Calculations with PBEsol, run in FLEUR, are used to find the biaxial strain in the (001) plane that brings the Fermi velocity of Ca2LiMg (Heusler) to 4.365 ×10⁵ m/s, allowing 0.006 ×10⁵ m/s either way. Before any of these values were calculated, the structures were relaxed using PBE. Only certain settings are open to the calculations here, namely -1.5, -1, -0.5 and 0 %.

The first run, at -1.5 %, gives 4.274 ×10⁵ m/s.

The search began at an extreme setting, and the result came out too low. That leaves settings on one side only. Trying -0.5 % next gives 4.362 ×10⁵ m/s. That is within the tolerance, so the search stops here.